Screening films that contain calcium for a given ionisation energy

The task is to pick out, from 10 films that contain calcium, a crystal whose ionisation energy is 6.6 eV within 0.1 eV. Candidates are run one after another with LDA in GPAW. Earlier calculations already give the band gap of every candidate. Listed below.

| candidate | crystal structure | film | band gap (eV) |
|---|---|---|---|
| CaBe2As2(11-20) | P-3m1 | 5.7 Å | 0.685 |
| BaCa2Sb2(11-20) | P-3m1 | 7.6 Å | 0.780 |
| CaO(110) | rock salt | 13.3 Å | 2.366 |
| Sr2CaF6(11-20) | P-3m1 | 7.9 Å | 5.792 |
| SrCa2S3(001) | – | 9 Å, Ca at the surface | 2.321 |
| CaMoS2Cl(100) | I-4m2 | 7.6 Å | 0.207 |
| CaZn2Sb2(11-20) | P-3m1 | 6.6 Å | 0.317 |
| CaF2(110) | fluorite | 15.1 Å | 5.938 |
| CaZrO3(11-20) | P3m1 | 7.1 Å | 3.515 |
| CaHfO2F2(11-20) | R3m | 3.7 Å | 4.663 |

Within films that contain calcium, earlier results suggest that a larger band gap mostly means a higher ionisation energy. Candidates picked with that in mind.

The first crystal calculated is CaZn2Sb2(11-20), giving 4.2 eV.

Result below target. Next candidate CaHfO2F2(11-20), whose band gap of 4.663 eV is larger. It gives 6.5 eV.

This crystal meets the target of 6.6 eV. Search ended after two runs.